Which share of Pb replaced by Ba gives Pb3As2O8 (C2) a mean nearest-neighbour distance of 1.8982 Å, allowing 0.0050 Å? The answer comes from calculations with PBEsol, run in VASP. Runs can only be done at 0, 33.3, 66.7 and 100 %. Nothing in between is available.

Starting at 0 %, the calculation returns 1.8780 Å. Run 1 was at an end of the available range. The value was too low. The search continues on the one remaining side. Setting 33.3 % gives 1.8857 Å. A straight line through the last two runs reaches the target at about 87 %. The nearest available setting is 100 %, which gives 1.9214 Å. Joining the last two results by a straight line gives about 57 % for the target. At 66.7 %, the nearest setting, the result is 1.9083 Å. The search ends without a setting inside the tolerance. 1.8982 Å falls between the results for 33.3 % and 66.7 %. Closest: 66.7 %, with 1.9083 Å. Interpolating linearly between the two gives roughly 52 %.